The question addressed here is which of 10 crystals of space group P6_222 has a mean nearest-neighbour distance of 2.8980 Å, within 0.0400 Å. The mean nearest-neighbour distance is calculated with PBEsol in Quantum ESPRESSO for one candidate at a time. For all candidates the mean atomic mass is known in advance, as the following table shows.

| candidate | mean atomic mass (u) |
|---|---|
| VAs2 | 66.9 |
| MgF2 | 20.8 |
| ZnF2 | 34.5 |
| CaTeO4 | 38.6 |
| CrC2 | 25.3 |
| SiSe2 | 62.0 |
| VGa2 | 63.5 |
| MoSn2 | 111.1 |
| GeO2 | 34.9 |
| CaSO4 | 22.7 |

Previous results for crystals of space group P6_222 suggest a common trend: where the mean atomic mass is higher, the mean nearest-neighbour distance is mostly larger as well, and the search draws on this. The first candidate is VAs2, and its mean nearest-neighbour distance is calculated to be 2.7090 Å. The result lies below the target, so the next candidate should have a higher mean atomic mass. This is MoSn2, whose mean atomic mass is 111.1 u, and it yields 2.8784 Å. This is accordingly the crystal that the search set out to find.